We search for the pressure that brings the product of resistivity and mean free path of Ru (hcp) to 4.523 ×10⁻¹⁶ Ω m² ± 0.005 ×10⁻¹⁶ Ω m², using PBEsol in GPAW 26.7.0. No settings other than 0, 2.5, 5 and 10 GPa can be run.

We start at 2.5 GPa and obtain 4.542 ×10⁻¹⁶ Ω m². With the value too high and only one point so far, the next calculation is placed at 0 GPa, which yields 4.565 ×10⁻¹⁶ Ω m².

By a linear estimate, the target lies at about 4.6 GPa. The next run uses 5 GPa, the nearest available, and gives 4.522 ×10⁻¹⁶ Ω m². This meets the target within the tolerance, which ends the search.